Selecting from crystals that contain nitrogen by density

Among 13 crystals that contain nitrogen, which has a density of 5.37 g/cm³, within 0.10 g/cm³? To find out, we calculated the density of one candidate at a time with MACE-MPA-0+D3(BJ) in MACE.

Before the search, the mean atomic mass of each candidate was already available. It is listed below.

| candidate | structure | mean atomic mass (u) |
|---|---|---|
| Hf3Ge3N8 | Imm2 | 61.82 |
| Al2GaN3 | P6_3mc | 27.62 |
| ScAl2InN4 | P3m1 | 33.72 |
| Y2Sc3AlN6 | Cm | 35.31 |
| ZrIN | R-3m | 77.38 |
| Sc4AlGaN6 | C2/m | 30.05 |
| YScAl2N4 | R-3m | 30.48 |
| LuSc2N3 | Immm | 51.15 |
| AlGa2N3 | Imm2 | 34.74 |
| Al2Ga3N5 | R3m | 33.32 |
| YSc4In2N7 | Cm | 42.60 |
| Al2GaInN4 | Pmm2 | 36.82 |
| YSc2N3 | Immm | 36.81 |

Earlier results for crystals that contain nitrogen show that those with a higher mean atomic mass mostly have a higher density. We use this to guide the choice of candidates.

We started with Al2GaInN4, which gives 5.19 g/cm³. The result falls short of the target, which points to a crystal with a higher mean atomic mass. For LuSc2N3, with 51.15 u, the value is 7.15 g/cm³. The value lies above the target. A crystal with a lower mean atomic mass is therefore next: YSc4In2N7, whose mean atomic mass is 42.60 u. It gives 5.86 g/cm³. Taken together, the results so far and the rule that guided the search place the wanted crystal at a mean atomic mass between 36.82 u and 42.60 u. None of the candidates not yet computed falls within this interval, so the search ends here. The closest result was obtained for Al2GaInN4, at 5.19 g/cm³.